**How the pressure sets the mean nearest-neighbour distance of YH2F (P4/mmm)**

Our target is a mean nearest-neighbour distance of 2.1137 Å for YH2F (P4/mmm), within 0.0050 Å, and the setting to vary is the pressure. Each run is a PBEsol calculation in ABINIT. Only certain settings are open to the calculations here, namely 0, 1.5, 3 and 6 GPa.

The opening run is made at 1.5 GPa and returns 2.1028 Å.

So far the value is too low. Since pressure usually brings the atoms closer together, the next setting to try is 0 GPa, which gives 2.1270 Å. Neither 0 GPa nor 1.5 GPa will do, although the target of 2.1137 Å sits between their results. These are neighbouring settings, so nothing in between is available. The best that can be offered is 1.5 GPa, at 2.1028 Å, while a linear estimate places the ideal setting near 0.8 GPa.